### What biaxial strain in the (110) plane gives AgCl (rock salt) the strain normal to the plane we want?

The question here is which biaxial strain in the (110) plane brings the strain normal to the plane of AgCl (rock salt) to 4.63 %, within 0.40 %. We answer it with GFN1-xTB calculations in tblite. Results can be obtained for -3, -1.5, +1.5 and +3 % and nothing in between.

To begin with, a run at -1.5 % gives 2.27 %.
With the current value too low, we can use a simple physical fact. A crystal that is stretched in a plane usually gets thinner across it. Following this, the search moves to -3 % and obtains 4.66 %.
This meets the target of 4.63 % within the tolerance, so no further runs are needed. In all, the search took two runs.
If we interpolate between the runs, exactly 4.63 % falls at about -2.98 %.